The task was to set the thickness of a film with (001) faces so that ZnO (rock salt) had a minimum direct gap of 2.185 eV, within 0.004 eV. Calculations with PBEsol in VASP answered it. Runs were possible only at 4.3, 8.5, 12.8 and 17.1 Å.

A first run at 8.5 Å came out at 2.207 eV. The value lay above the target. One run could not tell us which way to move. At 4.3 Å, we got 2.281 eV. The step led away from the target. On the other side, at 12.8 Å, we got 2.196 eV. That moved toward the target, but too little. We went further, to 17.1 Å. It gave 2.186 eV. That met the tolerance. The search was over after four runs.